Question: at which pressure does the volume per atom of RbPbI2Br (Pmmm) reach 39.2 Å³, within 0.5 Å³? Calculations with r2SCAN in GPAW 26.7.0 are used to answer it. Runs are available only at 0, 1.5, 3 and 6 GPa.

The first run, at 0 GPa, gives 45.0 Å³. Current result: too high. It is known that pressure lowers the volume per atom. That points to 3 GPa, which gives 39.1 Å³. Since this is within tolerance, the search ends after two runs. An exact value of 39.2 Å³ would correspond to roughly 2.95 GPa, interpolated between runs.